# A search among crystals that contain selenium for a prescribed band gap

Objective: one of 9 crystals that contain selenium with a band gap of 1.3 eV, to within 0.1 eV. Method: LAK in VASP, one candidate per run. Input structures were relaxed with r2SCAN in a separate step. The candidates and their known mean atomic mass:

```
candidate          mean atomic mass (u)
Au3Se2 (P-42_1m)                    150
SnPb2Se2S (I4mm)                    121
PdSe2 (Pa-3)                         88
InAuTeSe (R3m)                      130
Zn2SeS (P3m1)                        60
ZnCd7Se8 (P3m1)                      93
HfSn3Se4S4 (R3m)                     82
Mg3Zn3SeS5 (P3m1)                    42
BeCd4Te3Se2 (Cm)                    100
```

The selection is guided by earlier results for crystals that contain selenium: in these, the band gap mostly falls as the mean atomic mass rises.

1. The first candidate, ZnCd7Se8, gives a band gap of 1.5 eV.
2. Since the result is too high, the next candidate has a higher mean atomic mass. BeCd4Te3Se2, with 100 u, gives 1.3 eV.

With this result, the crystal matching the target of 1.3 eV is found.